The aim is to find the biaxial strain in the (0001) plane that gives LuGaO3 (P6_3/mmc) a volume per atom of 11.84 Å³, to within 0.01 Å³. Runs with PBEsol+D3(BJ) in SIESTA settle the question. Runs are available only at the following settings: -0.5, 0, +0.5 and +1 %.

Starting at -0.5 %, the calculation gives 11.73 Å³. Going to 0 % is the natural next step, because the value is too low and stretching a crystal usually gives it more volume. The run at 0 % gives 11.79 Å³. The last two runs, joined by a straight line, give an estimate of about +0.42 %. The next run therefore goes to +0.5 %, the nearest available setting, giving 11.84 Å³. That is within the tolerance, so the search ends here.

Here is the full list of runs, kept in the order in which they were made.

| strain (%) | volume per atom (Å³) |
|---|---|
| -0.5 | 11.73 |
| 0 | 11.79 |
| 0.5 | 11.84 |